For ZrHfO4 (P-4m2), I look for the biaxial strain in the (001) plane at which the mean nearest-neighbour distance comes to 2.0619 Å, within 0.0008 Å, using PBE in GPAW. Keep in mind that the setup allows -1.5, -1, -0.5 and 0 % and nothing else.

My first run is at 0 %. It gives 2.0766 Å. The value so far is too high. Since stretching a crystal usually moves its atoms apart, I move to -1 %, which gives 2.0666 Å. A straight line through the last two runs reaches the target at about -1.47 %. The nearest setting available is -1.5 %, and it gives 2.0615 Å. That is within the tolerance, and the search stops here.